Target effective electron mass: a search over crystals of three elements

We searched 16 crystals of three elements for an effective electron mass of 0.62 mₑ within 0.04 mₑ, calculating one candidate at a time with PBE in Quantum ESPRESSO 7.5.

Earlier calculations give the band gap of each candidate:

```
candidate  structure  band gap (eV)
CsPbI3        P4/mbm           1.59
SiP2O7        P6_3/m           5.77
MgMn2O4         Fddd           1.07
Zn2In2O5    P6_3/mmc           0.74
In2SiO5         Pnma           2.10
ZnHg2Te3          C2           0.56
GaIn5P6         P3m1           0.36
ScInN2          Imma           0.57
AlGa3Se6          Cm           0.70
LiTlF4          R-3m           2.48
ZnCd4S5         Imm2           1.11
CsKSe3        Cmc2_1           0.79
Cd2SeS        Pmn2_1           0.63
Li4Br3Cl       Pm-3m           5.19
K2NiF6         Fm-3m           1.74
LaLuS3        P2_1/m           1.90
```

The choice is guided by earlier results for crystals of three elements: where the band gap is larger, the effective electron mass is mostly larger. Starting with ZnHg2Te3, the effective electron mass comes out as 0.23 mₑ. Since the value is too low, we pick CsPbI3 with its larger band gap (1.59 eV) and obtain 0.20 mₑ. CsPbI3 took the value further from the target despite its band gap, so the rule of thumb has limits here. We continue. Since the value is too low, we pick In2SiO5 with its larger band gap (2.10 eV) and obtain 0.30 mₑ. Below the target, hence LiTlF4 next, whose band gap of 2.48 eV is larger. Result: 0.64 mₑ. The search ends with LiTlF4: 0.64 mₑ, after four runs.